We search 10 crystals that contain hydrogen for one with a refractive index of 1.81, within 0.02, and calculate the refractive index with LDA in Quantum ESPRESSO for one candidate at a time. For each candidate, the minimum direct gap is already known from earlier calculations:

| candidate | minimum direct gap (eV) |
|---|---|
| BaHF (half-Heusler) | 3.47 |
| KNaH2 (P4/mmm) | 2.38 |
| LiHO (P4/nmm) | 4.23 |
| KHF2 (I4/mcm) | 7.33 |
| SrHF (half-Heusler) | 4.38 |
| BaHI (P4/nmm) | 2.25 |
| CaHF (half-Heusler) | 4.83 |
| H4NF (P6_3mc) | 6.38 |
| MgHF (half-Heusler) | 4.09 |
| CsSrH3 (cubic perovskite) | 2.30 |

Earlier results for crystals that contain hydrogen show that those with a larger minimum direct gap mostly have a lower refractive index, and this guides the choice.

Our first calculation, for BaHF, yields a refractive index of 1.74.

We are below the target and move to a smaller minimum direct gap: KNaH2, at 2.38 eV, yields 1.80.

This crystal is the one the search looks for, so it ends here.